**The formation energy as a selection criterion for crystals of space group Fm-3m**

This experiment searches 10 crystals of space group Fm-3m for a formation energy of -3.71 eV/atom, allowing 0.10 eV/atom either way. Each candidate is calculated separately with PBEsol, using VASP.

Before the search starts, the mean nearest-neighbour distance of the candidates is already available from earlier calculations. The values are collected here.

```
candidate  mean nearest-neighbour distance (Å)
Ba2TaRuO6                                2.172
Cs2YAgCl6                                2.839
LaYSc2O6                                 2.167
CsRb3                                    4.906
K2FeAgF6                                 2.196
Ti3Sn                                    2.820
CaGe2PbO6                                2.054
Rb2NbBiO6                                2.187
Ca2AlBiO6                                2.072
CaTiF6                                   1.919
```

Among crystals of space group Fm-3m, a larger mean nearest-neighbour distance has mostly gone together with a higher formation energy in earlier results. The search uses this as a guide. We start with Ti3Sn. Its formation energy comes out as -0.24 eV/atom. Because the last result exceeds the target, CaTiF6 is taken next for its smaller mean nearest-neighbour distance of 1.919 Å. Its result is -3.66 eV/atom. The search stops at CaTiF6, whose value of -3.66 eV/atom is close enough to -3.71 eV/atom. It took two runs.